Calculations with PBE in CP2K 2026.2 were used to determine the biaxial strain in the (0001) plane at which AlGa3O6 (R3) attains an effective hole mass of 1.39 mₑ, within 0.02 mₑ. Only the settings -3, -1.5, 0, +1.5 and +3 % are accessible in the present set of runs.

Starting from 0 %, we obtain 1.49 mₑ.

A second run at −1.5 %, made because the first value was too high and the direction not yet known, yields 1.38 mₑ.

The result agrees with the target of 1.39 mₑ within the tolerance, so the search stopped here.